This search varies the biaxial strain in the (100) plane for MgScGaSnN4 (Pm) until its minimum direct gap comes within 0.02 eV of 2.38 eV. Each run uses HSE06+D3(BJ)-ATM in the unnamed plane-wave code. The geometries are those relaxed beforehand with PBEsol. Runs are possible only at 0, +1.2, +2.4 and +3.6 %.

Starting at 0 %, the calculation returns 2.45 eV. The first run sits at an end of the available range, and its value is too high. This leaves settings on one side only. The next run uses +2.4 % and gives 2.31 eV. The last two runs, joined by a straight line, point to about +1.2 %. The next run, at +1.2 %, the nearest available setting, gives 2.38 eV. This meets the target of 2.38 eV within the tolerance, and the search stops.